## A worked search: work function across films with (010) faces that contain germanium

In this example we search 13 films with (010) faces that contain germanium for one with a work function of 4.319 eV, within 0.040 eV. Each candidate's work function is calculated in turn with PBEsol in VASP 6.6.1.

Here is the mean nearest-neighbour distance of each candidate, as found in earlier calculations.

```
candidate      crystal structure    film  mean nearest-neighbour distance (Å)
CoCuSiGe(010)             Pmc2_1  17.2 Å                               2.3067
IrRuGe2(010)              Pmn2_1  11.8 Å                               2.4768
NiRuGe2(010)              Pmn2_1  16.8 Å                               2.3941
PtIrSiGe(010)             P2_1/m   3.6 Å                               2.3563
Ti2SiGe(010)                C2/m   3.6 Å                               2.6275
TiNbGe2(010)                Cmmm   9.4 Å                               2.6047
VWSi3Ge(010)                Amm2   6.8 Å                               2.5249
NiPtGe2(010)              Pmc2_1  17.9 Å                               2.3921
PtGe(010)                   Pnma   3.7 Å                               2.5319
NiGe(010)                   Pnma   3.5 Å                               2.3559
Cu2GeSe3(010)                 Cc   5.9 Å                               2.3766
TiSiGe(010)                 Fdd2   8.6 Å                               2.5618
Si4GeC(010)                 Imm2   7.3 Å                               2.1371
```

Among films with (010) faces that contain germanium, a larger mean nearest-neighbour distance has mostly gone with a smaller work function in earlier results, and this helps us decide what to try next.

We begin with Cu2GeSe3(010), which gives a work function of 5.350 eV. That is too high, so we pick a crystal with a larger mean nearest-neighbour distance: Ti2SiGe(010), whose mean nearest-neighbour distance is 2.6275 Å. It gives 3.878 eV. Using a linear estimate from the last two results, the target should lie at a mean nearest-neighbour distance of about 2.5523 Å. The nearest candidate left is TiSiGe(010), at 2.5618 Å, which gives 3.970 eV. Since the value is too low, we look for a smaller mean nearest-neighbour distance. IrRuGe2(010) has 2.4768 Å, and its result is 4.803 eV. If we draw a straight line through the last two results, the target falls at a mean nearest-neighbour distance of roughly 2.5262 Å. The closest remaining candidate is VWSi3Ge(010) (2.5249 Å), which gives 4.314 eV. This lies within the tolerance, so we have found our crystal after five runs.